Selecting among crystals with the Heusler structure by volume per atom

This section identifies which of 14 crystals with the Heusler structure reaches a volume per atom of 12.51 Å³ to within 0.10 Å³. Each candidate is calculated in turn with PW91 in GPAW. Below, each candidate is listed with its known mean atomic mass.

```
candidate  mean atomic mass (u)
Ni2RuGe                      73
Al2CoRu                      53
MnRh2Sn                      95
NbMnRu2                      87
AlNi2W                       82
CuRh2Sn                      97
MnNi2Ge                      61
NbIrRu2                     122
LiAl2Co                      30
TiNbRu2                      86
TiAl2Co                      40
Al2FeCo                      42
Y2ZnCu                       77
NbAlRu2                      81
```

The choice of candidates follows a trend from earlier results for crystals with the Heusler structure: a higher mean atomic mass mostly comes with a larger volume per atom.

The first candidate is TiNbRu2, with a calculated volume per atom of 15.30 Å³.

Since the result exceeds the target, the next candidate has a lower mean atomic mass. This is MnNi2Ge (61 u), which gives 12.25 Å³.

This is below the target, so a crystal with a higher mean atomic mass is next: Y2ZnCu, with 77 u. It gives 21.90 Å³.

Being above the target, the result calls for a lower mean atomic mass. The next candidate, Ni2RuGe at 73 u, gives 12.55 Å³.

It is the crystal that was looked for, and the search ends here.